Finding the share of Ni replaced by Mg that gives KNiF3 (cubic perovskite) a chosen density

At what share of Ni replaced by Mg does the density of KNiF3 (cubic perovskite) come to 3.558 g/cm³, give or take 0.040 g/cm³? This search answers the question with PBEsol calculations run in GPAW. Runs are available at 0, 25, 50, 75 and 100 % and at no other settings.

The search opens with a run at 0 %, which gives 4.006 g/cm³. With the first run at a limit of the range and its value too high, the remaining choices all lie on one side. The run at 25 % yields 3.796 g/cm³. From the last two results, a linear estimate places the target at roughly 53 %. The run at 50 %, the nearest available setting, yields 3.583 g/cm³. The result is close enough to the target of 3.558 g/cm³, and no further runs are needed.